The mean nearest-neighbour distance of TiAl2 (Cmmm) is to be brought to 2.830 Å, within 0.002 Å, by choice of the strain along [010] under uniaxial stress. Runs at several settings are calculated with EAM in LAMMPS 22 Jul 2025. Runs can be performed at the following settings only: -2, -1, 0, +1 and +2 %.

First, 0 % is tried. This gives 2.836 Å.

It is known that stretching a crystal usually moves its atoms apart. With the current value too high, the search was therefore moved to -1 %, which gave 2.827 Å.

The search ends without a setting inside the tolerance. Of the two neighbouring settings -1 % and 0 %, whose results enclose the target of 2.830 Å, the closer one is -1 %, at 2.827 Å. Linear interpolation between them places 2.830 Å at about -0.7 %.